# A step-by-step screen of crystals with the zinc-blende structure for a wanted transverse speed of sound

In this example we have 9 crystals with the zinc-blende structure and want to find one whose transverse speed of sound is 1.26 km/s, within 0.05 km/s. The transverse speed of sound is calculated for one candidate at a time, using PW91 in SIESTA.

We already know the mean atomic mass for all candidates, and it is listed below.

```
candidate	mean atomic mass (u)
InP	73
HgTe	164
CdS	72
InN	64
MgTe	76
CdSe	96
CdTe	120
InAs	95
SiSn	73
```

Earlier work on crystals with the zinc-blende structure shows a trend that helps here, since a higher mean atomic mass tends to come with a lower transverse speed of sound. Following this trend, we can pick the next candidate more sensibly.

To get started, we calculate InN and obtain 2.68 km/s. To bring the value down toward the target, we pick a crystal with a higher mean atomic mass, namely CdTe with 120 u. It yields 1.55 km/s. The result is too high. Following our rule, we turn to HgTe, which has a higher mean atomic mass of 164 u, and obtain 1.27 km/s. This crystal therefore meets the target of 1.26 km/s within the tolerance, and the search stops after three runs.